### Searching crystals of four elements for a target shear modulus

The goal is a crystal with a shear modulus of 24.8 GPa, within 3.0 GPa. The candidates are 12 crystals of four elements. We compute them one after another with PBEsol in VASP 6.6.1. Earlier calculations give the mean nearest-neighbour distance of each candidate, as listed below.

| candidate | mean nearest-neighbour distance (Å) |
|---|---|
| GaIn2Sb2As (I-4m2) | 2.6614 |
| Ca2NiWO6 (Fm-3m) | 2.0775 |
| YScInN3 (C2/m) | 2.2689 |
| Rb2KNaS6 (Cm) | 2.5124 |
| Al3CuAs2S2 (P-4m2) | 2.3514 |
| AlGaAg2Te4 (I-4) | 2.6619 |
| MgSiSbN (P3m1) | 2.0420 |
| Pb4TeSe2S (I4/mmm) | 3.0008 |
| BiCN2F (Cmcm) | 1.6832 |
| Li4Mg4As3P (P-43m) | 2.6264 |
| Al3GaSb2As2 (Pmm2) | 2.5271 |
| NaLaTi2O6 (P4/mmm) | 2.0766 |

The choice of candidates follows a trend in earlier results for crystals of four elements. There, a larger mean nearest-neighbour distance mostly comes with a lower shear modulus.

We compute Li4Mg4As3P first and obtain 38.8 GPa.

Since the value is above the target, we try AlGaAg2Te4, with a larger mean nearest-neighbour distance of 2.6619 Å. This gives 17.8 GPa.

The value lies below the target, so we move to a smaller mean nearest-neighbour distance. GaIn2Sb2As has 2.6614 Å and gives 25.2 GPa.

The target, 24.8 GPa, is thus met by this crystal. In total the search took three runs.